The goal is a mean nearest-neighbour distance of 2.8457 Å for BiSbSe3 (single layer), within 0.0020 Å. We vary the biaxial strain in its plane and calculate each setting with r2SCAN in VASP 6.6.1. We can run the calculations only at -2, -1, 0, +1 and +2 %.

Starting at -1 %, we obtain 2.8538 Å. So far the result is too high. We know that stretching a crystal usually moves its atoms apart, so the next run uses -2 % and gives 2.8452 Å. The result falls within the tolerance, and we stop after two runs.